Starting from 14 films with (100) faces, candidates were calculated one by one with vdW-DF-cx in SIESTA 5.4.2 to find one with an ionisation energy of 7.660 eV, within 0.200 eV. Before these calculations, all structures were relaxed with PBEsol. Values of the band gap were available from earlier calculations for all candidates. They are collected in the table below.

| candidate | crystal structure | film | band gap (eV) |
|---|---|---|---|
| LiAgSe(100) | P2_1 | 4.1 Å | 1.5 |
| NaNiO2(100) | C2/m | 5.0 Å | 0.2 |
| ZrO2(100) | Pca2_1 | 10.5 Å | 3.5 |
| Sr4BiSb(100) | I4mm | 5.0 Å | 0.3 |
| NaZnAs(100) | P4/nmm | 4.1 Å | 0.7 |
| AlIn4As3P2(100) | I-4m2 | 6.3 Å | 0.4 |
| Zn4CdSe5(100) | I-4m2 | 6.1 Å | 2.0 |
| MgTaNbO6(100) | P-42_1m | 9.5 Å | 2.8 |
| Ga3AsP2(100) | Cmc2_1 | 11.6 Å | 1.4 |
| La2Si3N4O3(100) | P-42_1m | 11.7 Å | 1.9 |
| TaPO5(100) | P4/nmm | 6.5 Å | 2.9 |
| NbAlO4(100) | C2/m | 11.6 Å | 3.3 |
| SnPb4Se5(100) | I4/mmm | 4.3 Å | 1.4 |
| HfO2(100) | Pca2_1 | 10.4 Å | 4.1 |

Candidates were chosen using a trend seen in earlier results for films with (100) faces, where a larger band gap mostly came with a higher ionisation energy.

The search started from Zn4CdSe5(100), which gave 5.518 eV. Being too low, this pointed to a crystal with a larger band gap. The choice was NbAlO4(100), with 3.3 eV, and it gave 7.659 eV. The search ended here, since this crystal was the one being looked for.